The search covers 8 crystals of four elements for an electronic permittivity of 5.20 ± 0.10. Each candidate is calculated separately with PBEsol in VASP. Earlier calculations give the band gap for each candidate:

```
candidate           band gap (eV)
Al2In2SeS3 (Pm)              1.34
Ca2TiSnO6 (P4mm)             2.05
CsAlC2O6 (R-3)               4.60
Sr2TaBiO6 (Pmm2)             1.76
Mg2Zn3SeS4 (I-4m2)           2.30
ScAlB2N4 (R3m)               2.26
TiGe2SnO8 (Cmmm)             1.67
Si2GeSnO8 (Immm)             2.45
```

Among crystals of four elements, a larger band gap has mostly gone with a lower electronic permittivity in earlier results. The search uses this to choose candidates.

The first candidate is Si2GeSnO8, with an electronic permittivity of 3.99.

The result is below target. Next is Sr2TaBiO6, with a smaller band gap of 1.76 eV, giving 4.59.

The value is too low. Al2In2SeS3, whose band gap is smaller at 1.34 eV, gives 9.49.

From a straight line through the last two points, the target lies at a band gap of roughly 1.71 eV. TiGe2SnO8, with 1.67 eV, comes closest and gives 5.21.

That meets the target within the tolerance. This crystal is the one sought, and the search ends here.